Screening films with (11-20) faces for a target ionisation energy

Among 11 films with (11-20) faces, one with an ionisation energy of 5.48 eV (within 0.04 eV) is sought. Candidates are calculated one after the other with r2SCAN in GPAW. Earlier calculations provide band gap for all candidates, as summarised below.

| candidate | crystal structure | film | band gap (eV) |
|---|---|---|---|
| ZnBeCdSe3(11-20) | P3m1 | 4.0 Å | 2.947 |
| Cd2PI(11-20) | P3m1 | 4.3 Å | 2.537 |
| HgCdTe2(11-20) | P3m1 | 4.6 Å | 2.243 |
| CdHgTeS(11-20) | P3m1 | 6.6 Å | 1.701 |
| Ba2PCl(11-20) | R-3m | 6.9 Å | 0.837 |
| Ga3AlAs4(11-20) | P3m1 | 10.0 Å | 1.645 |
| ZnHgTeS(11-20) | P3m1 | 6.5 Å | 1.812 |
| MgCdTe2(11-20) | R3m | 11.4 Å | 2.255 |
| CdSiTeC(11-20) | R3m | 7.8 Å | 0.907 |
| AlBN2(11-20) | R3m | 5.7 Å | 3.208 |
| Sn2TeSe(11-20) | R-3m | 4.3 Å | 1.244 |

The choice was guided by a trend seen in earlier results for films with (11-20) faces: a larger band gap mostly comes with a higher ionisation energy.

For Ba2PCl(11-20), taken as the first candidate, 2.91 eV is obtained.

As the result is below the target, AlBN2(11-20) was chosen next for its larger band gap (3.208 eV). This gives 5.50 eV.

This crystal meets the tolerance and is the one that was looked for.